## Finding the pressure that gives AlN (wurtzite) the wanted mean nearest-neighbour distance

This page tracks a search: what pressure brings the mean nearest-neighbour distance of AlN (wurtzite) to 1.830 Å, to within 0.003 Å? The calculations use PET-OMAD-S+D3(BJ) in UPET. We pick the answer from 0, 5, 10 and 20 GPa, because those are the only settings we can run.

We start at 0 GPa and get 1.880 Å.

The current value is too high. Physics tells us that pressure usually brings the atoms closer together. On that basis we pick 10 GPa next and get 1.853 Å.

A straight line through the last two points meets the target at roughly 18.5 GPa. At 20 GPa, the nearest setting, we get 1.829 Å.

This meets the target of 1.830 Å within the tolerance, which ends the search after three runs.